To find a crystal with a static permittivity of 13 within 1 among 11 crystals of space group I-4, candidates are calculated one after another with PBE in VASP.

Values of the minimum direct gap, known from earlier calculations, are given for each candidate in the table below.

| candidate | minimum direct gap (eV) |
|---|---|
| SnCO4 | 3.2 |
| Si9Ge | 1.3 |
| GaPO4 | 4.9 |
| ZrHfTi2O8 | 3.3 |
| AlPO4 | 5.7 |
| Si5GeN8 | 3.7 |
| CsLiMoO4 | 4.5 |
| BPO4 | 7.4 |
| GeSnO4 | 2.9 |
| LiZnPS4 | 3.1 |
| Mg2SiSnN4 | 2.3 |

For crystals of space group I-4, earlier results link a larger minimum direct gap with a lower static permittivity in most cases, which indicates where to look next.

1. CsLiMoO4 comes first and gives 7.
2. This is too low, so a crystal with a smaller minimum direct gap is next: LiZnPS4, with 3.1 eV. It gives 8.
3. Since the result falls short of the target, the next choice is Mg2SiSnN4, whose minimum direct gap of 2.3 eV is smaller. It yields 10.
4. The next candidate, Si9Ge, has a smaller minimum direct gap of 1.3 eV, chosen because the last result was too low. Its result is 13.

This crystal meets the target of 13, so the search ends after four runs.